The question is which of 9 films that contain vanadium has a density of states near the Fermi level of 1.67 states/eV per atom, within 0.04 states/eV per atom. It is answered by calculating the density of states near the Fermi level of the candidates one by one, with PBE in CP2K 2026.2.

Earlier calculations have provided the mean nearest-neighbour distance of all candidates. They are collected in the following table.

```
candidate     crystal structure                    film  mean nearest-neighbour distance (Å)
Ti3VSi2(100)                  –  10 Å, V at the surface                                 2.33
VNiAg(001)                    –  8 Å, Ag at the surface                                 2.49
V2WGe6(001)                C222                   6.6 Å                                 2.57
VNi2(001)                     –  8 Å, Ni at the surface                                 2.49
TiV2W(110)              Heusler                   6.5 Å                                 2.60
TiVSi4(010)                Amm2                   6.9 Å                                 2.45
VN(110)             zinc blende                   7.7 Å                                 1.85
HfV3(010)                  Cmmm                   9.2 Å                                 2.59
VB(001)                    Cmcm                   8.9 Å                                 1.97
```

The choice of candidates can be guided by earlier results for films that contain vanadium. In those, the density of states near the Fermi level was mostly higher when the mean nearest-neighbour distance was larger. The calculation is first made for VNi2(001), giving 1.45 states/eV per atom. A larger mean nearest-neighbour distance should bring the value up, so TiV2W(110) is chosen, with 2.60 Å. Its result is 1.66 states/eV per atom. This result lies within the tolerance, and the search among the crystals is stopped here after two runs.